This section follows a search through 12 crystals that contain vanadium for an elastic constant C11 of 410.99 GPa, with a tolerance of 20.00 GPa, where each candidate was calculated in turn with PET-MAD-S 1.6 in UPET. Previous calculations supply the formation energy for all candidates, listed in the table that follows.

| candidate | structure | formation energy (eV/atom) |
|---|---|---|
| Hf2NbVN4 | P-6m2 | -1.575 |
| TaV2N3 | R32 | -1.382 |
| Nb7V | I4/mmm | 0.016 |
| TaV2CN2 | P3m1 | -1.014 |
| V2Se8I | I422 | -0.499 |
| ZrV3Rh12 | Im-3m | -0.493 |
| TaNb2V3N6 | P-6 | -1.226 |
| Zr2VN3 | P-6m2 | -1.374 |
| TaV6 | I4/mmm | 0.005 |
| V3BiSb | R-3m | -0.030 |
| TiVGe2 | R-3m | -0.244 |
| V4SiC3 | P6_3/mmc | -0.614 |

The choice of candidates was guided by a trend seen earlier for crystals that contain vanadium: where the formation energy is higher, the elastic constant C11 is mostly lower.

1. The search begins with Nb7V, which gives an elastic constant C11 of 136.60 GPa.
2. To raise the value, the search moves to a lower formation energy and takes TaV2CN2 (-1.014 eV/atom), which gives 585.51 GPa.
3. A linear estimate from the two latest results places the target near a formation energy of -0.614 eV/atom, so V4SiC3, whose formation energy of -0.614 eV/atom is the closest among those remaining, is next. It gives 398.88 GPa.

This crystal meets the target within the tolerance and ends the search.